Finding the biaxial strain in the (11-20) plane that gives NaScF4 (P-6) a set mean nearest-neighbour distance

Task: find the biaxial strain in the (11-20) plane at which NaScF4 (P-6) has a mean nearest-neighbour distance of 2.180 Å ± 0.001 Å, using r2SCAN in VASP. Calculations are limited to the settings -1, 0, +1 and +2 %.

A first calculation at 0 % yields 2.174 Å. The value so far is too low. Since stretching a crystal usually moves its atoms apart, the next setting is +2 %, which gives 2.184 Å. A linear estimate based on the last two runs gives about +1.2 %. The closest setting available is +1 %, with 2.181 Å. That meets the target 2.180 Å within the tolerance. Search complete after three runs.

All runs described above appear below in the order in which they were carried out.

| strain (%) | mean nearest-neighbour distance (Å) |
|---|---|
| 0 | 2.174 |
| 2 | 2.184 |
| 1 | 2.181 |